To find a density of states near the Fermi level of 0.27 states/eV per atom within 0.02 states/eV per atom among 9 crystals of space group Pm, candidates are calculated one at a time with PBE in the unnamed plane-wave code.

The mean nearest-neighbour distance of each candidate, known from earlier calculations, is listed below.

```
candidate    mean nearest-neighbour distance (Å)
Hf2Ta3CrSb2                               2.7142
Ni3PtSi3Ge                                2.3447
CoPt3Si3Ge                                2.4022
PdPtSiGe                                  2.4625
TaVSe5                                    2.4627
In3Cu2Ag5                                 2.7601
NiPd2PtGe4                                2.4678
TiCo3Ru3Mo                                2.5767
TiNb3Ru5Mo                                2.6297
```

Previous results for crystals of space group Pm link a larger mean nearest-neighbour distance mostly to a higher density of states near the Fermi level, and the choice is based on this. For the first candidate, Hf2Ta3CrSb2, the density of states near the Fermi level is 0.83 states/eV per atom. Too high. The next candidate has a smaller mean nearest-neighbour distance: NiPd2PtGe4, at 2.4678 Å, gives 0.32 states/eV per atom. A straight line through the last two points gives a mean nearest-neighbour distance of about 2.4436 Å. We take PdPtSiGe, whose mean nearest-neighbour distance of 2.4625 Å is nearest among those left, and obtain 0.26 states/eV per atom. This is the crystal sought, and the search ends.